Using PBEsol in VASP, we searched for the biaxial strain in the (001) plane at which the band gap of K2NbSbO6 (P4/mmm) came to 1.01 eV, within 0.02 eV. Runs were possible only at the settings -2.4, -1.6, -0.8 and 0 %, so the calculations were limited to these values.

At 0 %, the first calculation gave 0.57 eV. The value from the first run was too low, and that run had been made at one end of the range of settings. This left only settings on one side, and of these −0.8 % was run next, giving 0.71 eV. A straight line through the last two runs reached the target at about −2.51 %. The nearest available setting was −2.4 %, which gave 1.02 eV. The result was within the tolerance, and the search ended here after three runs.

The following table summarises the runs described above in the order in which they were performed.

```
strain (%)  band gap (eV)
0                    0.57
−0.8                 0.71
−2.4                 1.02
```